## A wanted band gap for SiO2 (I-42d) by adjusting the biaxial strain in the (110) plane

The question is which biaxial strain in the (110) plane gives SiO2 (I-42d) a band gap of 6.050 eV, with a tolerance of 0.010 eV. PBEsol calculations in Quantum ESPRESSO 7.5 settle it. The available settings are -4.5, -3, -1.5 and 0 %. No other setting can be run.

The first run, at 0 %, gives 5.873 eV. Since the first run already used an end setting and fell short, the remaining candidates all lie on one side of it. Of these, -3 % was tried next and gave 6.045 eV. That result is within the tolerance, and the search stops after two runs.